The aim here is to find the biaxial strain in the (10-10) plane at which the band gap of Mg3Cd3Te5Se (P3m1) reaches 0.52 eV within 0.01 eV, using PBEsol calculations in VASP. Runs are available at 0, +1.2, +2.4 and +3.6 % and at no other settings, which means the setting in question can only be one of these.

The initial run is made at 0 % and gives 0.71 eV.

The first run sat at one end of the available settings, and its value came out too high. That left settings on one side only, so the search moved to +2.4 %, which gave 0.52 eV.

That is close enough to 0.52 eV to fall within the tolerance, and no further runs were needed.